We have 12 crystals that contain magnesium. We want one whose formation energy is -2.73 eV/atom, give or take 0.08 eV/atom. The formation energy comes from MACE-MPA-0+D3(BJ) calculations in MACE 0.3.16, one crystal after another.

We already know the mean nearest-neighbour distance of every candidate from earlier calculations. Here they are.

```
candidate           structure  mean nearest-neighbour distance (Å)
Mg2SnS3                  Immm                                 2.59
MgCd2HgSe4                 Cm                                 2.61
Mg2Cd4Te5Se                Cm                                 2.74
Mg2TeSe                  P3m1                                 2.62
MgZnH4O4                 C2/m                                 1.20
MgSnS2                   I4mm                                 2.53
Mg2AsPSe6                  R3                                 2.37
MgTi2O5                  Cmcm                                 1.89
MgHgTeSe                  R3m                                 2.70
Mg3ZnO4                   R3m                                 2.11
MgCdCl4                  P2/c                                 2.54
MgTiO3       cubic perovskite                                 2.07
```

In crystals that contain magnesium, mean nearest-neighbour distance and formation energy mostly rise together: a larger mean nearest-neighbour distance goes with a higher formation energy. Earlier results show this, and we use it here.

The search begins with MgHgTeSe, which gives -0.58 eV/atom.

The result is above the target. Next: a crystal with a smaller mean nearest-neighbour distance, namely MgTiO3 (2.07 Å). Result: -2.70 eV/atom.

This crystal meets the target of -2.73 eV/atom. The search ends after two runs.